Selection of a crystal with a chosen volume per atom from crystals of space group Pna2_1

This search runs through 9 crystals of space group Pna2_1 to find a volume per atom of 12.04 Å³, allowing 0.50 Å³. Calculations with PBE in VASP 6.6.1 are done for one crystal at a time. Listed below is the mean atomic mass, already available, for each candidate.

```
candidate  mean atomic mass (u)
MgSiN2                       20
Cd2TeO                       92
ScAlN2                       25
ZnSiN2                       30
SiBN2                        17
CdZnS2                       60
BeCdO2                       38
ZnGeN2                       42
GaAlN2                       31
```

The choice is guided by earlier results for crystals of space group Pna2_1. In these, a higher mean atomic mass mostly accompanies a larger volume per atom.

The first candidate is GaAlN2. Its volume per atom comes out as 11.19 Å³. This is too low, so a crystal with a higher mean atomic mass is next: BeCdO2, with 38 u. It gives 10.88 Å³. The value for BeCdO2 went against the rule of thumb, away from the target. This shows that the mean atomic mass does not account for everything. The search carries on. A value below the target calls for a higher mean atomic mass. The choice is ZnGeN2, whose mean atomic mass is 42 u, and its result is 11.74 Å³. This crystal fulfils the condition. The search ends after three runs.